### Search over pressure for a given lattice parameter b of TiNbSiGe (Pmmm)

For TiNbSiGe (Pmmm), we look for the pressure at which the lattice parameter b equals 3.7773 Å within a tolerance of 0.0020 Å. The answer is found by running PBE calculations in Quantum ESPRESSO at several settings. Runs can be carried out at 0, 2.5, 5 and 10 GPa and at no other settings.

The search begins at 10 GPa, where the result is 3.7583 Å. The result up to here was too low. Given that pressure usually shortens the lattice parameters, the appropriate next setting was 5 GPa, and it gave 3.7781 Å. As this lies within the tolerance of the target, the search ended at this point.